Selection from point defects in crystals that contain sulfur for a given change in volume per atom

Goal: among 12 point defects in crystals that contain sulfur, one with a change in volume per atom of -3.6 %, within 0.2 %. Candidates run one by one with PET-OMat-S in UPET 0.3.1. Each candidate already has a calculated distance to the site's neighbours, listed below.

| candidate | crystal structure | defect | mean distance to neighbours (Å) |
|---|---|---|---|
| PdS | P4_2/m | As-doped, cell of 32 atoms | 2.4280 |
| NaS | P-62m | 16.7% Cl | 2.8476 |
| Cd4SeS3 | P3m1 | 6.25% In | 2.5513 |
| Rb2TiCu2S4 | P4_2/mcm | 6.25% P | 2.3111 |
| CdHgTeS | P-4m2 | As-doped, cell of 32 atoms | 2.6125 |
| Cd3TeS2 | P3m1 | P-doped, −3% biaxial strain in the (0001) plane, cell of 24 atoms | 2.5007 |
| CdS | zinc blende | Be-doped, cell of 32 atoms | 2.1824 |
| CdBiS2Br | C2/m | Sb-doped, cell of 30 atoms | 2.8949 |
| Mg2ZnS3 | P-3m1 | Al-doped, cell of 24 atoms | 2.5013 |
| Pb3TeS2 | P-3m1 | As-doped, cell of 24 atoms | 3.0437 |
| Zn5Te4S | R3m | Ga-doped, cell of 40 atoms | 2.7161 |
| Mg2SeS | P-4m2 | I-doped, cell of 32 atoms | 2.9019 |

Among point defects in crystals that contain sulfur, a larger distance to the site's neighbours has mostly gone with a larger change in volume per atom in earlier results. The choice follows this.

1. Run 1 is Cd4SeS3 with 6.25% In, with change in volume per atom at 0.5 %.
2. This is too high, so a crystal with a smaller distance to the site's neighbours is taken next: Be-doped CdS, whose distance to the site's neighbours is 2.1824 Å. It gives -3.6 %.

This crystal lies within tolerance of the target, and the search is complete.